The strain along [001] under uniaxial stress at which MgSc4ZnO8 (F-43m) attains a given uniaxial stress

The question is at which strain along [001] under uniaxial stress the uniaxial stress of MgSc4ZnO8 (F-43m) reaches -3.6 GPa, within 0.4 GPa. Calculations with rigid-ion Morse in LAMMPS 22 Jul 2025 answer it. Calculations are available only at -2.4, -1.2, +1.2 and +2.4 %.

The first run, at +2.4 %, gives 4.0 GPa. It is known that more stretching needs more tensile stress. As the current value is too high, the next run uses -1.2 % and gives -1.8 GPa. By a linear estimate from the last two runs, the target lies at about -2.3 %. The nearest setting, -2.4 %, yields -3.6 GPa. This is close enough to the target, and three runs suffice.